### Reaching a set density in CuSbS2 (R3m) by adjusting the pressure

For CuSbS2 (R3m), the pressure is varied until the density reaches 5.06 g/cm³ within 0.03 g/cm³. Each run is an r2SCAN calculation in VASP. At present, the runs are limited to 0, 2, 4 and 8 GPa.

A first calculation at 0 GPa yields 4.73 g/cm³. It is known that pressure raises the density. With the current value too low, the next setting is 2 GPa, and it gives 4.91 g/cm³. A straight line through the last two runs reaches the target at about 3.7 GPa. The nearest available setting is 4 GPa, which gives 5.07 g/cm³. With 5.07 g/cm³ at 4 GPa, the target of 5.06 g/cm³ is met, and the search ends after three runs.

In the order in which they were made, the runs described above are as follows.

| pressure (GPa) | density (g/cm³) |
|---|---|
| 0 | 4.73 |
| 2 | 4.91 |
| 4 | 5.07 |